**Locating the shear strain between [001] and [110] at which GaAs (zinc blende) attains a required maximum zone-centre phonon frequency without LO shift**

At which shear strain between [001] and [110] does the maximum zone-centre phonon frequency without LO shift of GaAs (zinc blende) come to 261.41 cm⁻¹ within 0.40 cm⁻¹? This was determined from a series of PET-OMAD-S calculations performed with UPET 0.3.1. Runs are available at 0, +2.25, +4.5 and +6.75 % and at no other settings.

The first run, at 0 %, gives 255.30 cm⁻¹.

An undershoot at the very first run, which used the outermost setting, leaves a single direction open. Moving one step in that direction, to +4.5 %, gives 261.57 cm⁻¹. As this falls within the tolerance, the search stops, having taken two runs in total.